In this example we had 12 crystals that contain iridium and wanted to find one with a longitudinal speed of sound of 3.690 km/s, within 0.070 km/s. We calculated the longitudinal speed of sound with HSE06 in the unnamed plane-wave code, one candidate at a time.

We began by looking up the volume per atom of each candidate, which earlier calculations had already provided. These values are collected here.

```
candidate,volume per atom (Å³)
IrW (Pmma),14.72
PdIrO2 (R-3m),12.42
Ta2Al3Ir (P6_3/mmc),15.20
IrGe (Pnma),15.33
LiIr2Si (Heusler),11.87
HfMnIrGe (F-43m),14.63
NbAl5Ir2 (I4/mmm),14.84
Ir3Ge (I4/mcm),14.08
IrPb (NiAs type),20.67
NiIrSi2 (Pmc2_1),12.98
IrSn (P6/mmm),19.60
TiMnIrGe (F-43m),13.22
```

Among crystals that contain iridium, a larger volume per atom had mostly gone together with a lower longitudinal speed of sound in earlier results. This pattern helped us decide which candidate to try. Our first calculation was for NiIrSi2, which gave 5.921 km/s. The result was above the target. We therefore picked IrPb, with a larger volume per atom of 20.67 Å³, and got 3.701 km/s. The search was finished. IrPb had a value of 3.701 km/s, which met the target of 3.690 km/s, after two runs.